Finding the right ionisation energy among films that contain zinc

Which of 10 films that contain zinc had an ionisation energy of 5.87 eV, within 0.10 eV? The ionisation energy was calculated for one candidate at a time with PBEsol in VASP 6.6.1. Earlier calculations had already given the band gap of each candidate, as listed below.

```
candidate         crystal structure    film  band gap (eV)
Zn2SeS(010)                      Cm   5.8 Å           2.10
ZnBeCdSe3(11-20)               P3m1   5.9 Å           1.96
ZnAlAsSe(11-20)                 R3m   6.0 Å           0.98
CaZn2SbAs(11-20)               P3m1   6.4 Å           0.59
Zn2CdO3(110)                 I4/mmm   4.5 Å           0.41
Zn2AgBO4(100)                 I-42m  11.8 Å           0.65
ZnSnP2(110)                   I-42d   4.0 Å           1.11
Zn3Se2S(100)                 Cmc2_1   5.9 Å           2.49
ZnSnO3(001)                    C2/m  17.7 Å           1.31
BaZnAsF(100)                 P4/nmm   8.4 Å           0.97
```

Among films that contain zinc, a larger band gap had mostly gone together with a higher ionisation energy in earlier results. The search made use of this. The first candidate was CaZn2SbAs(11-20), with an ionisation energy of 4.14 eV. Since the value was below the target, ZnBeCdSe3(11-20) was tried next, with a larger band gap of 1.96 eV. The result was 5.81 eV. This was the crystal in question, since its value lay within the tolerance of the target.